Among 12 bismuth-doped crystals, I looked for one with a substitution energy of 1.11 eV within 0.20 eV, calculating the substitution energy with PBEsol in the unnamed code for one candidate at a time.

From earlier calculations, I compiled the distance to the site's neighbours of all candidates, as listed below.

```
candidate   crystal structure                                                             defect  mean distance to neighbours (Å)
AlAs              zinc blende                                         Bi-doped, cell of 54 atoms                             2.64
CsGeBr3                   R3m                                         Bi-doped, cell of 35 atoms                             2.85
MgZn2Te3                 Imm2                                         Bi-doped, cell of 30 atoms                             3.09
In2S3                    R-3c                                         Bi-doped, cell of 40 atoms                             2.76
ZnAg2GeTe4                I-4                                         Bi-doped, cell of 32 atoms                             2.75
Ni4SiGe                Pmn2_1                                         Bi-doped, cell of 24 atoms                             2.62
MoP                   WC type                                         Bi-doped, cell of 36 atoms                             2.65
Re3MoTe4S4                R3m                                         Bi-doped, cell of 48 atoms                             2.74
SiGe                   P2_1/m  Bi-doped, +2% biaxial strain in the (001) plane, cell of 32 atoms                             2.70
Y2CdS4                 spinel                                         Bi-doped, cell of 28 atoms                             2.67
ZnS                       R3m                                         Bi-doped, cell of 30 atoms                             2.76
MoN                   WC type                                         Bi-doped, cell of 36 atoms                             2.40
```

The choice of candidates was guided by earlier results for bismuth-doped crystals, in which a larger distance to the site's neighbours was mostly accompanied by a lower substitution energy.

I started the search with Bi-doped In2S3, whose substitution energy came out as 0.81 eV. Since the result is below the target, the next candidate was Bi-doped Re3MoTe4S4, with a smaller distance to the site's neighbours of 2.74 Å. This gave 3.54 eV. The result lies above the target, which calls for a larger distance to the site's neighbours. I took Bi-doped ZnAg2GeTe4, at 2.75 Å, and its calculation gave 1.12 eV. This crystal is therefore the one I was looking for.